The aim is to find the biaxial strain in the (0001) plane at which VWMo2S8 (P3m1) attains a maximum atomic spin moment of 0.698 μB, to within 0.007 μB. Calculations with PBE in GPAW provide the answer. Before these calculations, the crystal structures had been relaxed with PBE+D3(BJ). Only the settings -1.5, 0, +1.5 and +3 % enter the calculations, so the answer must come from among them.

The first run, at 0 %, gives 0.637 μB. This is too low, and a single run does not show which way to go, so a second run follows at +1.5 %. It gives 0.677 μB. The direction is right, but the step falls short. At +3 %, further along, we obtain 0.698 μB. This meets the target of 0.698 μB within the tolerance, so no further runs are needed.